## Search over thickness of a film with (0001) faces for a wanted ionisation energy of AlN (P6_3/mmc)

It was to be found at which thickness of a film with (0001) faces the ionisation energy of AlN (P6_3/mmc) comes to 5.23 eV, within 0.02 eV. For this, calculations were run with PBE in CP2K 2026.2. Runs can only be carried out at the following settings: 6.3, 10.4, 14.6 and 18.8 Å.

At 10.4 Å, the first run gave 5.46 eV. Too high a value was obtained, and one run does not show which way to go. A second run at 14.6 Å gave 5.33 eV.

This moved toward the target but not far enough, and the next run was made further on, at 18.8 Å. It gave 5.22 eV. With this result the target of 5.23 eV is reached within the tolerance, and the search was ended after three runs.